The target is a density of 5.91 g/cm³ for GaIn3Te4 (I422), with a tolerance of 0.03 g/cm³. The setting varied is biaxial strain in the (001) plane, and each point is calculated with PBE in GPAW. Runs are restricted to 0, +1.5, +3 and +4.5 %, with no intermediate settings possible.

The search begins at 0 %, with a result of 5.99 g/cm³. The value so far is too high. Since stretching a crystal usually lowers its density, the next run uses +3 %, which gives 5.72 g/cm³. By a linear estimate, the target lies at about +0.9 %. The next run uses +1.5 %, the nearest available, and gives 5.86 g/cm³. The search ends without a match. The results at 0 % and +1.5 %, which are neighbours among the available settings, bracket 5.91 g/cm³, yet both fall outside the tolerance. +1.5 % comes closest, at 5.86 g/cm³. Linear interpolation puts the target near +0.9 %.

Below is a list of all runs, from first to last.

```
strain (%)  density (g/cm³)
0                      5.99
3                      5.72
1.5                    5.86
```